**Picking a crystal by its maximum atomic spin moment: a look at crystals that contain chromium**

Which of 12 crystals that contain chromium has a maximum atomic spin moment of 3.8 μB, within 0.1 μB? To find out, we calculate the maximum atomic spin moment with PBE in Quantum ESPRESSO 7.5, one candidate at a time. Earlier calculations already give the volume per atom of each candidate, as listed below.

```
candidate         volume per atom (Å³)
Cr2SiO4 (Fddd)                  11.323
Ti4CrN5 (R-3m)                   9.416
MnCrSe2 (Imm2)                  18.784
Ti2CrCN2 (P3m1)                  9.456
CrTe (rock salt)                23.560
CrWN2 (P-3m1)                    9.251
YCr2BiO6 (R3)                   12.672
HfCrWC3 (P3m1)                  10.578
Ti4Cr2CN (P-3m1)                12.862
Hf4Cr2CN (P-3m1)                15.604
Cr3SiO8 (Pmmm)                   9.272
Zr2CrB2 (P4/mbm)                13.136
```

Earlier results for crystals that contain chromium offer a useful guide: those with a larger volume per atom mostly have a larger maximum atomic spin moment as well. Ti4Cr2CN goes first, and its maximum atomic spin moment comes out at 2.3 μB. That is too low, so the next pick has a larger volume per atom: MnCrSe2, at 18.784 Å³. It gives 3.9 μB. So this is the crystal we set out to find, and it took two runs to get there.